# The pressure that gives PtS (P4_2/mmc) a chosen density

The task is to find the pressure that brings the density of PtS (P4_2/mmc) to 11.100 g/cm³, within 0.040 g/cm³. Each run uses PBEsol in GPAW 26.7.0. Only the settings 0, 3, 6 and 12 GPa are available for this search.

A first run at 0 GPa returns 10.279 g/cm³.
The value so far is too low. Since pressure raises the density, the search moves to 3 GPa, which gives 10.498 g/cm³.
By a linear estimate from the last two runs, the target lies at about 11.2 GPa. At the nearest setting, 12 GPa, the result is 11.092 g/cm³.
This lies within the tolerance, so the search stops here.